The task is to pick from 11 germanium-doped crystals that contain phosphorus one whose substitution energy is 1.46 eV, to within 0.04 eV. I run PBEsol calculations in the unnamed code for one candidate after another. For each candidate I already know the change in volume per atom from earlier calculations:

<table>
<tr><th>candidate</th><th>crystal structure</th><th>defect</th><th>change in volume (%)</th></tr>
<tr><td>Cd2Si2As3P</td><td>C2</td><td>Ge-doped, cell of 32 atoms</td><td>0.98</td></tr>
<tr><td>In4SbAs2P</td><td>P3m1</td><td>Ge-doped, cell of 32 atoms</td><td>0.41</td></tr>
<tr><td>Al4SbP3</td><td>Cm</td><td>Ge-doped, cell of 32 atoms</td><td>0.72</td></tr>
<tr><td>In3As2P</td><td>Pmm2</td><td>Ge-doped, cell of 24 atoms</td><td>0.73</td></tr>
<tr><td>InP</td><td>wurtzite</td><td>Ge-doped, cell of 36 atoms</td><td>0.64</td></tr>
<tr><td>AlGa5As3P3</td><td>Cm</td><td>Ge-doped, cell of 36 atoms</td><td>0.08</td></tr>
<tr><td>Al4Ga4As5P3</td><td>Pm</td><td>Ge-doped, cell of 32 atoms</td><td>0.86</td></tr>
<tr><td>TaNbAsP</td><td>Imm2</td><td>Ge-doped, cell of 36 atoms</td><td>0.06</td></tr>
<tr><td>CuPN2</td><td>I-42d</td><td>Ge-doped, cell of 32 atoms</td><td>5.72</td></tr>
<tr><td>Al2SbP</td><td>P-4m2</td><td>Ge-doped, cell of 32 atoms</td><td>-1.42</td></tr>
<tr><td>Na4HgP2</td><td>R-3m</td><td>Ge-doped, cell of 28 atoms</td><td>1.44</td></tr>
</table>

Earlier results for germanium-doped crystals that contain phosphorus show that those with a larger change in volume per atom mostly have a higher substitution energy. I use this to choose the next candidate.

My first choice is Ge-doped Al4SbP3, which gives 1.83 eV. Too high. I move to a smaller change in volume per atom and choose Ge-doped TaNbAsP (0.06 %), which gives 0.98 eV. A straight line through the last two results puts the target at a change in volume per atom of about 0.43 %. Of the crystals left, Ge-doped In4SbAs2P comes nearest (0.41 %), and it gives 0.76 eV. This is against the rule of thumb: Ge-doped In4SbAs2P lies further from the target. Other factors besides the change in volume per atom matter, so I keep searching. To bring the value up I need a larger change in volume per atom, so I calculate Ge-doped InP (0.64 %) and find 1.44 eV. With this I have found the crystal for the target of 1.46 eV after four runs.